The aim here is to find the share of Sn replaced by Ge at which Sn3N4 (I-43d) has a formation energy of 0.024 eV/atom, within 0.020 eV/atom. The formation energy was calculated with PBEsol in the unnamed plane-wave code. Only the settings 0, 33.3, 66.7, 83.3 and 100 % are accessible in these calculations.

Starting at 100 %, we obtain −0.108 eV/atom. Because the first run was made at an extreme setting and its value came out too low, the search can move in one direction only. With 83.3 %, the result is −0.024 eV/atom. A straight line through the last two runs reaches the target at about 74 %. The nearest available setting is 66.7 %, which gives 0.018 eV/atom. That result lies within the tolerance, so the search stops after three runs.

For reference, every run discussed so far is collected in the following table in the order it was made.

\begin{tabular}{lr}
\hline
share replaced (\%) & formation energy (eV/atom) \\
\hline
100 & -0.108 \\
83.3 & -0.024 \\
66.7 & 0.018 \\
\hline
\end{tabular}